We determine the biaxial strain in the (001) plane at which the volume per atom of NaInO (P4/mmm) reaches 17.93 Å³, within 0.05 Å³, using PBE calculations in VASP 6.6.1. Calculations are available only at -1.5, -0.75, 0, +0.75 and +1.5 %.

Starting at 0 %, we obtain 17.56 Å³. It is known that stretching a crystal usually gives it more volume. As the result was too low, the search moved to +1.5 % and obtained 18.04 Å³.

With the target bracketed by 0 % and +1.5 %, the next calculation is at +0.75 %, yielding 17.80 Å³. The target of 17.93 Å³ lies between the results for +0.75 % and +1.5 %, which are neighbouring settings, but neither is within the tolerance. The closer one is +1.5 %, with 18.04 Å³. Linear interpolation between the two reaches the target at about +1.16 %.